Which of 12 crystals of the Cu3Au type has a Young's modulus of 228.65 GPa, within 10.00 GPa? I worked through them one at a time with r2SCAN calculations in the unnamed code. I collected the mean nearest-neighbour distance of the candidates from earlier calculations in this table:

<table>
<tr><th>candidate</th><th>mean nearest-neighbour distance (Å)</th></tr>
<tr><td>ThY3</td><td>3.59</td></tr>
<tr><td>LuGa3</td><td>2.95</td></tr>
<tr><td>YAl3</td><td>3.00</td></tr>
<tr><td>LuAl3</td><td>2.94</td></tr>
<tr><td>NiMo3</td><td>2.72</td></tr>
<tr><td>LaIn3</td><td>3.37</td></tr>
<tr><td>InAg3</td><td>2.96</td></tr>
<tr><td>Zn3Mo</td><td>2.71</td></tr>
<tr><td>LuIn3</td><td>3.23</td></tr>
<tr><td>VRu3</td><td>2.67</td></tr>
<tr><td>InPt3</td><td>2.84</td></tr>
<tr><td>PtIr3</td><td>2.73</td></tr>
</table>

I chose the next candidate using a trend from earlier results: for crystals of the Cu3Au type, a larger mean nearest-neighbour distance mostly means a lower Young's modulus.

1. The first candidate is ThY3, and its Young's modulus comes out as 56.45 GPa.
2. That is too low. The next candidate has a smaller mean nearest-neighbour distance. It is LuIn3, at 3.23 Å, and it gives 72.28 GPa.
3. The value is too low, so InPt3 is tried next for its smaller mean nearest-neighbour distance of 2.84 Å. It gives 191.27 GPa.
4. A straight line through the last two results puts the target at a mean nearest-neighbour distance of about 2.72 Å. Of the candidates left, NiMo3 comes nearest with 2.72 Å, and it gives 211.27 GPa.
5. To bring the value up, VRu3 is chosen for its smaller mean nearest-neighbour distance (2.67 Å). Result: 376.70 GPa.
6. This is too high, so a crystal with a larger mean nearest-neighbour distance is next: Zn3Mo, with 2.71 Å. It gives 221.81 GPa.

So this crystal is the answer, after six runs.